## Data on crystals that contain lanthanum: selection by maximum zone-centre phonon frequency without LO shift

Sought: a crystal among 14 crystals that contain lanthanum whose maximum zone-centre phonon frequency without LO shift is 589 cm⁻¹, within 20 cm⁻¹. The maximum zone-centre phonon frequency without LO shift is obtained with PET-MAD-S 1.6 in UPET, for one candidate at a time. Listed below, for each candidate, is the mean nearest-neighbour distance as obtained in earlier calculations.

\begin{tabular}{lrr}
\hline
candidate & structure & mean nearest-neighbour distance (Å) \\
\hline
LaS & rock salt & 2.95 \\
La2Br3F3 & P-6 & 2.73 \\
La2Au2GePb & P3m1 & 2.90 \\
LaAlInN3 & P3m1 & 2.28 \\
LaSeBr & Pnma & 3.04 \\
LaYPt4Pb4 & P4mm & 2.80 \\
LaNbSi2 & Pmn2\_1 & 2.64 \\
LaYCuS4 & I4mm & 2.49 \\
RbLaAl2Ge2 & Pmm2 & 2.79 \\
La2Pd3IrSi4 & P4mm & 2.61 \\
LaPt2SiGe & Pmm2 & 2.64 \\
LaVN2F2 & Imma & 1.88 \\
SrLaCd4 & F-43m & 3.20 \\
LaYMgOs & F-43m & 3.13 \\
\hline
\end{tabular}

For crystals that contain lanthanum, earlier results indicate that the maximum zone-centre phonon frequency without LO shift mostly falls as the mean nearest-neighbour distance rises. Candidates were therefore chosen on this basis. The first candidate is SrLaCd4, and its maximum zone-centre phonon frequency without LO shift comes out as 155 cm⁻¹. A crystal with a smaller mean nearest-neighbour distance is required, as the last value is too low. LaYCuS4, whose mean nearest-neighbour distance is 2.49 Å, yields 396 cm⁻¹. The straight line through the two latest results indicates a mean nearest-neighbour distance of about 1.92 Å. Among those left, LaVN2F2, at 1.88 Å, is nearest. It yields 992 cm⁻¹. A straight line through the last two results puts the target at a mean nearest-neighbour distance of about 2.29 Å. Of the remaining candidates, LaAlInN3 comes closest (2.28 Å), and it gives 602 cm⁻¹. The target 589 cm⁻¹ is thereby met, so this crystal was taken as the one looked for.